The aim of this numerical experiment is to find the share of Ge replaced by Sn at which the lattice parameter b of SiGe3S8 (C2) reaches 8.6878 Å, within 0.0100 Å, using PBE calculations in SIESTA 5.4.2. Only the settings 0, 33.3, 66.7 and 100 % are admissible in the runs, which means that the search proceeds over these values alone.

The first run, at 33.3 %, gives 8.5087 Å.

Because the value is too low and the direction of the change is not yet known, a second calculation is carried out at 100 %, giving 8.6930 Å.

That is close enough to the target, so the search stops at this point, having taken two runs.